TiCu (P4/nmm): biaxial strain in the (110) plane required for a specified strain normal to the plane

Target: a strain normal to the plane of 1.2 % for TiCu (P4/nmm), within 0.2 %. Setting varied: biaxial strain in the (110) plane. Each run is calculated with PBEsol in the unnamed code. The workflow accepts -3, -1.5, +1.5 and +3 % as settings and no others.

The search starts at -3 %, where the result is 2.1 %. It is known that a crystal that is stretched in a plane usually gets thinner across it. As the value so far is too high, -1.5 % is the appropriate next setting. It yields 1.1 %. The target is met at -1.5 %, with 1.1 %. This took two runs. Between the runs, interpolation gives about -1.65 % for exactly 1.2 %.